## Results of the minimum direct gap search over crystals of three elements

Here is the search for a minimum direct gap of 3.1 eV, within 0.1 eV, among 11 crystals of three elements. Each candidate was calculated in turn with PBE in SIESTA. For the geometries, I used structures relaxed with r2SCAN. Below is the mean atomic mass of each candidate, which was known beforehand.

```
candidate  structure  mean atomic mass (u)
BaFe2S4         I4/m                 53.89
Mg5ZnO6         Amm2                 23.57
K2SeBr6        Fm-3m                 70.73
AlGaS3            Cc                 38.58
HfSiO4          Cmmm                 45.10
CdPbS2        I4/mcm                 95.93
PdPbS2          Imma                 94.44
MoPbO4        I4_1/a                 61.19
ScInO3          R-3c                 41.55
YAlN2         P4/nmm                 35.98
SrMoSe4       I4_1/a                 83.24
```

The guide here was a trend from earlier results for crystals of three elements, in which a higher mean atomic mass mostly comes with a smaller minimum direct gap. Starting with YAlN2, I got a minimum direct gap of 0.3 eV. Too low, so I picked Mg5ZnO6, whose mean atomic mass of 23.57 u is lower. Its result was 3.1 eV. So the answer is Mg5ZnO6, at 3.1 eV. It took two runs.